# The minimum direct gap of crystals of four elements and the search for a target value

Sought: a crystal among 10 crystals of four elements with a minimum direct gap of 0.656 eV, to within 0.060 eV. Calculations use PBE in Quantum ESPRESSO, one candidate after another. Geometries come from a prior relaxation with rev-vdW-DF2.

Already available for each candidate is its mean atomic mass, as follows.

| candidate | structure | mean atomic mass (u) |
|---|---|---|
| GeBi2Te3Se | R3m | 136.1 |
| Ge4TeSe2S | Pm | 76.0 |
| TaSn2SbO6 | Amm2 | 63.6 |
| NbSn2SbO6 | Amm2 | 54.8 |
| GeBi2Te2Se2 | R3m | 129.1 |
| WMo3Te3Se5 | P3m1 | 104.1 |
| GeBi2As2I2 | R-3m | 127.7 |
| SnBiSbTe4 | R3m | 137.1 |
| TaPb2BiO6 | Pmm2 | 90.0 |
| TaSn2BiO6 | Pmm2 | 72.3 |

Earlier results for crystals of four elements show that those with a higher mean atomic mass mostly have a smaller minimum direct gap, and this guides the choice.

1. First up is GeBi2As2I2, with a result of 0.183 eV.
2. The value falls short, so the next candidate has a lower mean atomic mass: WMo3Te3Se5 (104.1 u), giving 0.630 eV.

This crystal meets the target within the tolerance, which ends the search.